To find the biaxial strain in the (001) plane at which the density of Fe (I4/mmm) comes to 8.67 g/cm³, give or take 0.01 g/cm³, I did a series of PBE runs in VASP 6.6.1. I have -1.5, -1, -0.5 and 0 % to choose from when setting up runs, and nothing in between.

The first run, at 0 %, gives 8.62 g/cm³.

The result so far is too low. Since stretching a crystal usually lowers its density, I moved to -1 %, which gives 8.72 g/cm³.

From a linear estimate over the last two runs, the target should be near -0.50 %. The nearest setting I can use is -0.5 %: 8.67 g/cm³.

This meets the target of 8.67 g/cm³ within the tolerance, and I stopped after three runs.

The table below lists every run from this page in the order they were done.

| strain (%) | density (g/cm³) |
|---|---|
| 0 | 8.62 |
| -1 | 8.72 |
| -0.5 | 8.67 |